To find out at which strain along [100] under uniaxial stress the effective hole mass of TaVO5 (P2_1/m) equals 2.362 mₑ to within 0.020 mₑ, a series of PBEsol calculations was run in VASP 6.6.1. Only the settings -3, -2, -1 and 0 % were available for the runs.

The search begins at -2 %, where the result is 2.225 mₑ. Because the value is too low and the direction is not yet known, the next run was made at 0 %, and it gives 2.517 mₑ.

A straight line through the last two runs reaches the target at about -1.1 %, so the next run was made at the nearest available setting, -1 %, which gives 2.365 mₑ. Since this result lies within the tolerance, the search was complete after three runs.